In this exercise, the volume per atom of 11 crystals that contain potassium is calculated candidate by candidate with PBEsol in VASP, until one is found at 16.120 Å³ within 0.700 Å³.

The table below gives the mean atomic mass of every candidate, which is known beforehand.

```
candidate         structure  mean atomic mass (u)
KNa2CrF6              Fm-3m                  25.1
K3SbO4                P-43n                  37.9
K4Br3Cl               Pm-3m                  53.9
RbKO                 P4/nmm                  46.9
KAlTeS                 Pmm2                  56.4
KNa2SbS4              I-42m                  41.9
K2AuP                  Cmcm                  76.5
KTi2BiO6               Amm2                  44.0
KSnH3      cubic perovskite                  32.2
KGaTe2                I-42d                  91.0
K3NaF4                Pm-3m                  27.0
```

For crystals that contain potassium, earlier results indicate that the volume per atom is mostly larger where the mean atomic mass is higher. The choice of candidate is guided accordingly. The search starts at KAlTeS, whose calculated volume per atom is 31.646 Å³. The value lies above the target, which points to a crystal with a lower mean atomic mass. For KNa2CrF6, with 25.1 u, the result is 15.988 Å³. The result matches the target of 16.120 Å³ within the tolerance, so this is the crystal we were looking for.